Target: a band gap of 1.32 eV, within 0.08 eV. Candidates: 11 crystals that contain selenium. Method: r2SCAN in GPAW, one candidate per run. Structures were taken from a prior relaxation with r2SCAN+D3(BJ). The table below gives the mean atomic mass for each candidate.

| candidate | structure | mean atomic mass (u) |
|---|---|---|
| Pt2SnSe6 | P-3m1 | 109.19 |
| HfSn3Se8 | P-3m1 | 97.20 |
| TaW3SeS7 | P3m1 | 86.32 |
| Al2Ga6TeSe7 | P3m1 | 72.04 |
| ZnSe | wurtzite | 72.18 |
| Al8Te3Se3S2 | Pm | 56.23 |
| NbWSe2S2 | Pm | 83.13 |
| WMoSe2S2 | P-3m1 | 83.64 |
| In2SeS | P3m1 | 85.17 |
| NbW3SeS7 | P3m1 | 78.98 |
| H2SeO3 | P1 | 21.50 |

For crystals that contain selenium, earlier results indicate that a higher mean atomic mass mostly goes with a smaller band gap. The next candidate is chosen on this basis. First run: In2SeS, with a band gap of 1.01 eV. Below target. Next is NbW3SeS7, with a lower mean atomic mass (78.98 u). Result: 0.00 eV. With NbW3SeS7 the deviation increased, against the expected trend. The mean atomic mass alone does not account for the result, so further runs follow. Since the value is below the target, Al8Te3Se3S2 is chosen next for its lower mean atomic mass of 56.23 u. It yields 1.27 eV. This meets the target of 1.32 eV, so the search ends with this crystal after three runs.